## Finding the strain along [001] under uniaxial stress that gives Zr2HfTiO8 (I-42m) a chosen transverse strain

For Zr2HfTiO8 (I-42m), we look for the strain along [001] under uniaxial stress at which the transverse strain equals 0.140 % within 0.030 %. Each run uses PBE in VASP. We can run the calculation only at -1.6, -0.8, +0.8 and +1.6 %.

We begin at -1.6 % and obtain 0.279 %.
The value so far is too high. Since a crystal that is stretched in one direction usually shrinks across it, the next run moves to +0.8 %, which gives -0.131 %.
Drawing a straight line through the last two results, we expect the target at about -0.79 %. The nearest setting we can use is -0.8 %, which yields 0.137 %.
This meets the target 0.140 % within the tolerance and ends the search after three runs.